**A crystal with a target ionisation energy from a set of films with (100) faces**

The aim is to find which of 12 films with (100) faces has an ionisation energy of 3.622 eV, within 0.200 eV. The ionisation energy is calculated with PBE in CP2K 2026.2, one candidate at a time. Earlier calculations provide the mean nearest-neighbour distances below for the candidates.

```
candidate        crystal structure                     film  mean nearest-neighbour distance (Å)
TaSi2BiO8(100)               I-4m2                   10.3 Å                               1.7372
ScGaO3(100)                   C2/m                    6.3 Å                               1.9057
ScTaO4(100)                   Cmmm                   13.4 Å                               1.9185
Al2GaP2N(100)                I-4m2                    3.7 Å                               2.0781
HfSnO4(100)                   Cmmm                   10.1 Å                               2.0356
GaInSbAs(100)                 Pmm2                   10.9 Å                               2.6245
SiGeO4(100)                P-42_1m                    8.7 Å                               1.7821
TiO2(100)                     C2/m                   11.6 Å                               1.8582
Al2O3(100)                       –  12 Å, Al at the surface                               1.7983
AlIn2Cu3O6(100)                  –   14 Å, O at the surface                               1.8990
GeO2(100)                   rutile                    6.6 Å                               1.8746
SrAgSeF(100)                P4/nmm                    8.4 Å                               2.5434
```

Among films with (100) faces, a larger mean nearest-neighbour distance has mostly gone with a lower ionisation energy in earlier results. The search uses this as a guide.

The search begins with ScTaO4(100), at 6.768 eV. Since the value exceeds the target, SrAgSeF(100) follows, with a larger mean nearest-neighbour distance (2.5434 Å) and a result of 3.740 eV. The result is within tolerance, and the search ends with this crystal after two runs.